# Which share of In replaced by Ga gives MgZn2In2O6 (R3m) the wanted volume per atom

At what share of In replaced by Ga does the volume per atom of MgZn2In2O6 (R3m) come to 11.297 Å³ within 0.080 Å³? I determined this with LDA calculations in SIESTA 5.4.2. The available runs cover 0, 25, 50, 75 and 100 % and nothing in between.

At 50 % the result is 11.602 Å³. That is too high, and one run does not tell me which way to go, so I try 100 % next. It gives 10.850 Å³. A straight line through the last two runs reaches the target at about 70 %. The nearest setting available is 75 %, which gives 11.302 Å³. This lies close enough to the target of 11.297 Å³, and I stopped after three runs.